## Locating a target substitution energy among bromine-doped crystals

A substitution energy of -0.422 eV, to within 0.070 eV, is the aim of a search among 11 bromine-doped crystals. Candidates are calculated one at a time with LDA in CP2K.

For each candidate, the change in volume per atom from earlier calculations is shown in the table.

```
candidate,crystal structure,defect,change in volume (%)
Mo4Te5S3,Pm,"Br-doped, cell of 24 atoms",0.7
Bi2Sb4Te9,Cm,"Br-doped, cell of 30 atoms",0.0
SiPCl,Cc,"Br-doped, cell of 30 atoms",0.6
Sb2TeSeS,R3m,"Br-doped, −1.5% biaxial strain in the (0001) plane, cell of 35 atoms",1.0
GeSb4Te7,P-3m1,"Br-doped, cell of 36 atoms",0.0
CdZnS2,P3m1,"Br-doped, cell of 36 atoms",2.9
Sn3Te2Se,P-3m1,"Br-doped, cell of 24 atoms",2.1
ZrSnSe3S,P3m1,"Br-doped, cell of 24 atoms",0.9
Sb2Te2Se,P-1,"Br-doped, cell of 30 atoms",1.1
PbSb2Te4,R-3m,"Br-doped, cell of 28 atoms",0.2
TiMoTe2S2,P-6m2,"Br-doped, cell of 24 atoms",2.3
```

Earlier results for bromine-doped crystals indicate that a larger change in volume per atom mostly comes with a higher substitution energy, and the candidates are chosen with this in mind.

For Br-doped ZrSnSe3S, taken first, the substitution energy is found to be -0.166 eV. This is too high, so a crystal with a smaller change in volume per atom is taken next: Br-doped SiPCl, with 0.6 %. It gives 0.337 eV. Against the rule of thumb, the result for Br-doped SiPCl lies further from the target, so other factors besides the change in volume per atom must play a role. The search continues. As the value is too high, Br-doped Bi2Sb4Te9 is calculated next, its change in volume per atom being smaller at 0.0 %. The result is -0.683 eV. With a straight line through the last two results, the target is placed at a change in volume per atom of about 0.2 %. Of the candidates left, Br-doped PbSb2Te4 is nearest, at 0.2 %, and the result is -0.374 eV. With this result, the search is concluded. This crystal meets the target.